### Finding the strain along [0001] under uniaxial stress that gives SiO2 (P3_221) a chosen volume per atom

This example asks at which strain along [0001] under uniaxial stress the volume per atom of SiO2 (P3_221) equals 12.667 Å³, to within 0.007 Å³. We answer it by calculations in the unnamed plane-wave code with r2SCAN. Calculations are available only at the following settings: 0, +0.5, +1 and +1.5 %.

Our starting point is 0 %, which gives 12.620 Å³. The value so far is too low. Since stretching a crystal usually gives it more volume, the next setting should lie on the side this indicates, so we try +1 %. It gives 12.718 Å³. Taking the last two runs and joining them with a straight line, we expect the target at roughly +0.48 %. The closest available setting, +0.5 %, gives 12.668 Å³. This lies close enough to the target, and we stop here.